What biaxial strain in the (001) plane puts the density of BaSrNb2O6 (Fm-3m) at 6.293 g/cm³? Within 0.010 g/cm³ is good enough. We try settings one by one with PBE in GPAW. We can't pick any setting we like. We can run at -2.25, -1.5, -0.75 and 0 %, and only there.

First run: 0 %. Result: 6.157 g/cm³. Our value is too low. Because stretching a crystal usually lowers its density, the next step is -0.75 %. It gives 6.224 g/cm³. The straight line through the last two results reaches the target near -1.52 %. So next is -1.5 %, the closest we have. That gives 6.292 g/cm³. That is close enough to 6.293 g/cm³. The search is done after three runs.